Which of 11 crystals of space group Pm that contain selenium has a formation energy of -0.59 eV/atom, within 0.01 eV/atom? The formation energy is calculated with MACE-MPA-0+D3(BJ) in MACE, one candidate at a time.

For each candidate, the volume per atom from earlier calculations is:

| candidate | volume per atom (Å³) |
|---|---|
| GaIn7Te4Se4 | 31.984 |
| PtSnSe2S2 | 21.800 |
| Sb4Te2SeS3 | 27.839 |
| AlGa3In4Se4S4 | 25.901 |
| Bi2Sb2Te3Se3 | 30.057 |
| W3MoTe2Se2S4 | 20.037 |
| Na2Sb2TeSe3 | 26.383 |
| In4TeSe2S | 30.580 |
| Zn2CdHgSe4 | 25.855 |
| W2Mo2TeSe7 | 20.974 |
| GeSn3Se3S5 | 22.738 |

Within crystals of space group Pm that contain selenium, earlier results show volume per atom and formation energy mostly rising together, a larger volume per atom with a higher formation energy. This guides the search.

Starting with Zn2CdHgSe4 gives a formation energy of -0.51 eV/atom. Too high. Next is a crystal with a smaller volume per atom: GeSn3Se3S5, at 22.738 Å³. It gives -0.42 eV/atom. GeSn3Se3S5 gives a result further from the target, contrary to the rule of thumb. So more than volume per atom matters. To bring the value down, we take W3MoTe2Se2S4, a crystal with a smaller volume per atom of 20.037 Å³. The result is -0.64 eV/atom. The last two results, joined by a straight line, suggest a volume per atom of about 20.651 Å³. The nearest candidate still available is W2Mo2TeSe7 at 20.974 Å³. It gives -0.59 eV/atom. This meets the target within the tolerance, so the search ends here with this crystal.